To find out which pressure brought the band gap of SiO2 (P3_121) to 8.45 eV (within 0.03 eV), I did a series of calculations in GPAW 26.7.0 with HSE06@PBE. The geometries came from an earlier relaxation with LDA. The calculations could only be run at 0, 3, 6, 9 and 12 GPa.

The first run, at 0 GPa, gave 7.87 eV. The result from the first run, made at an end setting, was too low. Because no setting existed past that end, the search could only continue in one direction, and 6 GPa gave 8.30 eV. Drawing a straight line through the last two results put the target at roughly 8.1 GPa, so I ran the closest available setting, 9 GPa. It gave 8.43 eV. That matched the target of 8.45 eV within the tolerance, so I stopped.